# Locating a required effective electron mass among crystals of space group I-4

Find, among 8 crystals of space group I-4, one with an effective electron mass of 0.28 mₑ within 0.02 mₑ. Each candidate is calculated in turn with LDA in CP2K.

Start from band gap, known for each candidate from earlier calculations.

```
candidate   band gap (eV)
BPS4                  2.0
ZnCuAgGeS4            0.4
GaAg2BSe4             0.8
AlGaAg2S4             1.3
ZrSnSe4               0.8
AlGaAg2Te4            0.7
AlGaAg2Se4            0.6
ZnGa2S4               2.3
```

Guide: in earlier results for crystals of space group I-4, the effective electron mass is mostly larger where the band gap is larger.

The first candidate is AlGaAg2Te4, with an effective electron mass of 0.07 mₑ. The result is below the target, so we move to a larger band gap and take GaAg2BSe4, at 0.8 eV. Result: 0.09 mₑ. Too low, so the next pick has a larger band gap: AlGaAg2S4, 1.3 eV, giving 0.17 mₑ. The last two results, on a straight line, meet the target at a band gap of about 2.0 eV. Nearest among those left: BPS4, 2.0 eV, giving 1.43 mₑ. Solution. To reach 0.28 mₑ, the wanted crystal would need a band gap between 1.3 eV and 2.0 eV, as follows from the results and the search rule. No untried candidate falls in this interval, and the search closes here. The closest value obtained was 0.17 mₑ, for AlGaAg2S4.